# Identification of a crystal with a specified band gap among crystals that contain sulfur

One of 13 crystals that contain sulfur with a band gap of 0.356 eV, within a tolerance of 0.080 eV, is sought. The candidates are calculated in turn with PBE, using GPAW 26.7.0. All calculations were performed on structures that had been relaxed with r2SCAN beforehand.

The mean atomic mass of each candidate is already known and is listed in the table below.

```
candidate            mean atomic mass (u)
PbS (rock salt)                     119.6
Na6ZnSe2S2 (Cmc2_1)                  38.7
Cd6SeS5 (P3m1)                       76.1
CsCrS2 (R-3m)                        62.3
Ge2TeS (P4/mmm)                      76.2
MgCd2S3 (Cmc2_1)                     57.6
Cd4Se3S (P-43m)                      89.8
CdHgS2 (Cm)                          94.3
Hg4TeSeS2 (Cm)                      134.1
MgS (rock salt)                      28.2
Hg4Se3S (P-43m)                     133.9
Zn4CdS5 (P3m1)                       53.4
PbS (P6_3mc)                        119.6
```

Earlier results for crystals that contain sulfur show that those with a higher mean atomic mass mostly have a smaller band gap. This is used to guide the choice of candidates.

A value of 1.915 eV results for Na6ZnSe2S2, the first candidate. To lower the result, a crystal with a higher mean atomic mass is required, and CdHgS2, with 94.3 u, is selected. It gives 0.353 eV. This crystal is therefore the one that was sought, and the search ends.